## Picking one of the crystals that contain lead by its band gap

Task: among 8 crystals that contain lead, locate one whose band gap lies within 0.100 eV of 2.415 eV. Each candidate gets its own r2SCAN calculation in VASP. The structures come from an earlier relaxation with PBEsol, a different method from the one used here.

Known beforehand for all candidates, the mean atomic mass is:

```json
[
  {"candidate": "PbSbClO2", "structure": "Cmcm", "mean atomic mass (u)": 79.3},
  {"candidate": "GePbB2O6", "structure": "R-3", "mean atomic mass (u)": 39.7},
  {"candidate": "Si3PbC4", "structure": "P-43m", "mean atomic mass (u)": 42.4},
  {"candidate": "BaHf2PbO6", "structure": "Pmm2", "mean atomic mass (u)": 79.8},
  {"candidate": "Y2ZrPbO6", "structure": "R32", "mean atomic mass (u)": 57.2},
  {"candidate": "CaZn2Pb2", "structure": "P4/nmm", "mean atomic mass (u)": 117.0},
  {"candidate": "HgPb3S4", "structure": "R-3m", "mean atomic mass (u)": 118.8},
  {"candidate": "Li8PbO6", "structure": "R-3", "mean atomic mass (u)": 23.9}
]
```

Earlier results for crystals that contain lead show that those with a higher mean atomic mass mostly have a smaller band gap. This guides the choice of candidates.

Starting candidate Y2ZrPbO6. Result: 2.284 eV. Since the value is too low, we try Si3PbC4, which has a lower mean atomic mass (42.4 u). Result: 2.376 eV. This crystal fits 2.415 eV, so the search closes after two runs.